At which strain along [001] under uniaxial stress does the Fermi velocity of TiN (rock salt) reach 6.92 ×10⁵ m/s, within 0.01 ×10⁵ m/s? This is answered here by calculations with PBE in VASP. For reference, the available settings are 0, +1.2, +2.4 and +3.6 %, and no others.

Starting at +2.4 %, the calculation gives 6.83 ×10⁵ m/s. This is too low. One run does not show which way to go, so a second run is made at 0 %. It gives 7.00 ×10⁵ m/s. A linear estimate based on the two most recent runs points to about +1.1 %. Running at the nearest setting, +1.2 %, gives 6.92 ×10⁵ m/s. This falls within the tolerance, so the search is complete.